We look among 10 films with (11-20) faces for one whose electron affinity is 1.814 eV, to within 0.060 eV. Each candidate is calculated separately with PBE in VASP 6.6.1.

The table lists the band gap of every candidate, taken from earlier calculations.

| candidate | crystal structure | film | band gap (eV) |
|---|---|---|---|
| Si3Sn(11-20) | R3m | 6.1 Å, H-capped | 1.461 |
| La2SO2(11-20) | P-3m1 | 4.1 Å | 2.818 |
| Al4Ga6Sb5P5(11-20) | – | 9 Å, P at the surface | 0.490 |
| Mg2ZnTe2S(11-20) | P3m1 | 6.5 Å | 2.063 |
| GaBAs2(11-20) | R3m | 7.5 Å | 0.646 |
| AlIn2P3(11-20) | P3m1 | 6.2 Å | 0.770 |
| SnPb2SeS2(11-20) | P3m1 | 8.5 Å | 1.054 |
| ZnSe(11-20) | wurtzite | 4.0 Å | 2.698 |
| AlGaB2N4(11-20) | P3m1 | 7.2 Å | 2.078 |
| MnCdSe2(11-20) | R3m | 6.4 Å | 0.313 |

Earlier results on films with (11-20) faces link the two properties. Where the band gap is larger, the electron affinity is mostly smaller, and this guides which candidate to try.

Starting with MnCdSe2(11-20), we get an electron affinity of 4.448 eV. Too high. So next a crystal with a larger band gap: La2SO2(11-20), whose band gap is 2.818 eV. It gives 1.796 eV. La2SO2(11-20): 1.796 eV, on target. In total, two runs.